**Finding the pressure that gives Al2GaN3 (P4/nmm) a chosen mean nearest-neighbour distance**

We want the mean nearest-neighbour distance of Al2GaN3 (P4/nmm) to come to 2.010 Å, give or take 0.002 Å, by changing the pressure. Each run is a calculation with PET-OMAD-S in UPET. Only the following settings are available for runs: 0, 5, 10 and 20 GPa.

The first run, at 0 GPa, gives 2.022 Å.

Here pressure usually brings the atoms closer together. With the value so far too high, that places the next run at 10 GPa, and the result there is 1.997 Å.

From a straight line through the last two points we estimate 4.8 GPa. The closest setting available is 5 GPa, giving 2.009 Å.

We have reached the target of 2.010 Å within the tolerance, which ends the search.